### Finding a given density among crystals of three elements

Search among 15 crystals of three elements for a density of 4.62 g/cm³ (tolerance 0.10 g/cm³). Each candidate run separately, rVV10 in VASP.

Mean atomic mass is available for every candidate:

```
candidate,structure,mean atomic mass (u)
KGaO2,R-3m,35
HgSnS2,Pm,96
Si2GeSn,R3m,62
VCrP2,Imm2,41
Si2GeO6,C2,25
In2IN,P-6m2,93
AlBP2,P3m1,25
ZnSnS2,P-6m2,62
Ge2SeS,Pm,64
MgGe3O4,Amm2,38
ZrMoTe4,P-6m2,116
Ge2As2Te5,P-3m1,104
VCrTe4,P-3m1,102
AlBAs2,P-3m1,47
SnSbCl,P3m1,92
```

Among crystals of three elements, those with a higher mean atomic mass have mostly had a higher density in earlier results, so the search uses mean atomic mass as a guide.

The first candidate, Si2GeSn, gives 4.01 g/cm³.

This is too low, so the next candidate has a higher mean atomic mass: Ge2SeS, with 64 u. It gives 4.55 g/cm³.

This crystal fits. No further candidates checked.